At what pressure does TlPbI2Br (P4/mmm) reach a mean nearest-neighbour distance of 3.048 Å, within 0.010 Å? Calculations with PBEsol in Quantum ESPRESSO 7.5 can answer that, as follows. Runs can be set up at 0, 1.5, 3 and 6 GPa, but not at any setting other than these.

The first run, at 0 GPa, gives 3.243 Å. The value so far is too high. Since pressure usually brings the atoms closer together, the next setting to try is 3 GPa, which gives 3.121 Å. Drawing a straight line through the last two points puts the target near 4.8 GPa. I used 6 GPa, the closest available setting, and got 3.042 Å. That counts as a match for the target, and the search is finished after three runs.